At which pressure does MgGe2PbN4 (Cm) reach a band gap of 0.969 eV, within 0.008 eV? We settle this with PBE+D3 calculations done in CP2K 2026.2. We can run the calculation at 0, 2.5, 5, 7.5 and 10 GPa, but not at settings between these values.

The first run, at 0 GPa, gives 1.026 eV. The first run already used the setting at the end of the range, and its value came out too high. Only settings on one side remain, so the next run used 2.5 GPa, which gave 0.974 eV. The value is within the tolerance, and we stopped the search at this point, after two runs in total.